**Finding the biaxial strain in the (0001) plane that gives MgZn3O4 (P3m1) a chosen in-plane stress**

At which biaxial strain in the (0001) plane does MgZn3O4 (P3m1) reach an in-plane stress of 2.3 GPa, within 0.2 GPa? We determine this by r2SCAN calculations with VASP. No settings other than -1, -0.5, +0.5 and +1 % can be used for a run.

The starting point is +0.5 %, with a result of 1.2 GPa.

Known from physics: more stretching needs more tensile stress. With the current value too low, the search moves to +1 % and obtains 2.2 GPa. The result is within the tolerance, which completes the search. In total we made two runs.